This section describes how I searched 10 crystals that contain indium for a volume per atom of 18.13 Å³ (within 0.60 Å³), computing the volume per atom for each candidate in turn with r2SCAN in VASP. The mean atomic mass of each candidate is already known and is listed in the following table.

| candidate | structure | mean atomic mass (u) |
|---|---|---|
| Ga2In2AsP3 | Cm | 67 |
| YInCo2 | Pmma | 80 |
| InCo4Bi | P-6m2 | 93 |
| Ba2In2O5 | Ima2 | 65 |
| Al4In2WO12 | P1 | 38 |
| AlInSbP | P-4m2 | 74 |
| In2CuSn3 | P6_3/mmc | 108 |
| In2Cu3Sb | Amm2 | 90 |
| In5Sb4As | R3m | 114 |
| VIn3O6 | R3 | 49 |

For crystals that contain indium, earlier calculations show that the volume per atom mostly rises with the mean atomic mass: a higher mean atomic mass usually comes with a larger volume per atom. This guided my choice.

The first candidate is In2Cu3Sb, whose volume per atom comes out as 18.76 Å³. Since the result exceeds the target, the next candidate has a lower mean atomic mass. I took YInCo2 (80 u) and obtained 18.15 Å³. This crystal is therefore the one I was looking for.